Which of 8 crystals that contain copper has a mean nearest-neighbour distance of 2.3297 Å, within 0.0090 Å? The mean nearest-neighbour distance is calculated with PET-OMAD-S in UPET, one candidate at a time.

The table lists the known mean atomic mass of every candidate.

\begin{tabular}{lrr}
\hline
candidate & structure & mean atomic mass (u) \\
\hline
CuAu2Sn3 & P-3m1 & 135.60 \\
CuInS2 & P3m1 & 60.62 \\
Cu2Au & CdI2 type & 108.02 \\
Cu4Au & R-3m & 90.23 \\
SrCu2As2 & P-3m1 & 72.91 \\
RbCuS2 & Cmcm & 53.28 \\
Cs2CuSbF6 & P4/mmm & 56.51 \\
AlGaCu6 & Pmm2 & 59.75 \\
\hline
\end{tabular}

Earlier results for crystals that contain copper show that those with a higher mean atomic mass mostly have a larger mean nearest-neighbour distance. This guides the choice among the candidates. First comes Cu4Au. Its mean nearest-neighbour distance is 2.5268 Å. This is too high, so the next candidate has a lower mean atomic mass: Cs2CuSbF6, at 56.51 u. It gives 2.3357 Å. This crystal meets the target of 2.3297 Å within the tolerance and is the one that was looked for.